Finding the pressure that gives CuI (zinc blende) a desired volume per atom

Suppose we need the volume per atom of CuI (zinc blende) to be 25.8 Å³, within 0.2 Å³. Calculations with PBEsol+U in Quantum ESPRESSO tell us which pressure achieves this. Calculations are available only at the following settings: 0, 2, 4 and 8 GPa.

The search opens with a run at 0 GPa, which gives 27.0 Å³.

With the result too high, we can rely on a simple physical fact: pressure lowers the volume per atom. The setting that this suggests next is 4 GPa, and it gives 25.0 Å³.

From a linear estimate based on the last two runs, the target should be reached near 2.4 GPa. The closest setting we can use is 2 GPa, and it yields 25.9 Å³.

With that, the target is met within the tolerance, and the search ends.